## Finding the biaxial strain in the (10-10) plane that gives Co3Sn2TeSe (R3m) a wanted mean nearest-neighbour distance

For Co3Sn2TeSe (R3m), we look for the biaxial strain in the (10-10) plane that brings the mean nearest-neighbour distance to 2.399 Å, within 0.003 Å. Each setting is calculated with PBEsol, using VASP. The calculations are limited to -4.5, -3, -1.5 and 0 %, and no other settings are possible.

Run 1 is at 0 %. It gives 2.418 Å. Current value: too high. Because stretching a crystal usually moves its atoms apart, the search moves toward -1.5 %. Result: 2.398 Å. With this, the target 2.399 Å is met within the tolerance. The search is complete. Exactly 2.399 Å would correspond to about -1.43 %, interpolated between the runs.